# Tuning the minimum direct gap of ZrTiS4 (P-3m1) by pressure

Which pressure gives ZrTiS4 (P-3m1) a minimum direct gap of 1.73 eV? The tolerance is 0.01 eV. Runs with PBE0 in PySCF settle this. The crystal structures had been relaxed beforehand with r2SCAN+D3(BJ). The permitted settings are 0, 0.5, 1, 1.5 and 2 GPa. Runs at other settings are not possible.

Run one is at 0 GPa. It gives 1.84 eV. The opening run used the extreme setting at one end. Its value lay above the target. The remaining candidates all lie on one side of it. Of these, 0.5 GPa comes next. It yields 1.78 eV. Drawing a straight line through the last two results gives about 0.92 GPa. The closest setting available is 1 GPa. It yields 1.72 eV. The result matches the target of 1.73 eV within the tolerance. The search stops after three runs.